The question to be answered is at which share of La replaced by Y the lattice parameter a of LaH2F (P6/mmm) reaches 4.0737 Å, within 0.0200 Å. It is answered by calculations with r2SCAN in the unnamed plane-wave code. It is assumed that runs are possible at 0, 33.3, 66.7 and 100 % and at no other settings.

The search is begun at 0 %, where 4.1801 Å is found. The first run is made at an extreme setting and yields a value that is too high. The remaining settings all lie on one side of it, so 66.7 % is chosen next. The result is 3.9558 Å. A straight line through the last two runs reaches the target at about 32 %. The nearest available setting is 33.3 %, which gives 4.0667 Å. The required value, 4.0737 Å, is reproduced within the tolerance, and the search is concluded.